Calculations with PBE+D3(BJ) in CP2K 2026.2 determine the effective electron mass of 13 crystals that contain phosphorus, one at a time, until one comes to 0.108 mₑ, within 0.020 mₑ. All calculations use crystal structures relaxed previously with PBE. For each candidate, the band gap is known from earlier calculations:

| candidate | structure | band gap (eV) |
|---|---|---|
| Al3In4P7 | R3m | 1.20 |
| Rb3GaP2 | C2/c | 1.05 |
| Cs3GaP2 | C2/c | 1.09 |
| Al3Ga2AsP4 | R3m | 1.24 |
| Al5BP6 | Cm | 1.10 |
| K3GaP2 | C2/c | 1.26 |
| AlGa3In3P7 | R3m | 0.67 |
| GaIn4P5 | R3m | 0.35 |
| AlGaSbP | Cm | 0.47 |
| InP3O9 | Cc | 4.29 |
| Al2Ga6P7N | Pm | 0.74 |
| Li6AsPO8 | Pm | 4.41 |
| Al3Ga2As3P2 | Cm | 1.46 |

Among crystals that contain phosphorus, a larger band gap has mostly gone with a larger effective electron mass in earlier results. The search uses this to pick the next candidate.

First, Al2Ga6P7N is calculated: 0.145 mₑ.

Too high, so the search moves to a smaller band gap. AlGaSbP, with 0.47 eV, gives 0.114 mₑ.

The search ends with this crystal, which meets the target of 0.108 mₑ after two runs.